# A worked example: setting the in-plane stress of CuAu4 (C2/m) through the biaxial strain in the (001) plane

We wish to determine the biaxial strain in the (001) plane that brings the in-plane stress of CuAu4 (C2/m) to -0.19 GPa, to within 0.04 GPa. The calculations are made in VASP 6.6.1 with PBE. Only the settings -1, -0.5, +0.5 and +1 % are available for the calculations.

Our starting point is +0.5 %, which gives 0.22 GPa. Our result is too high, and we use what is known to decide the next step. As more stretching needs more tensile stress, the appropriate setting is -1 %. With it we obtain -0.43 GPa.

A straight line through the last two results reaches the target at about -0.45 %. The nearest available setting is -0.5 %, which gives -0.21 GPa. Since this value is close enough to the target of -0.19 GPa, the search is complete. It took three runs.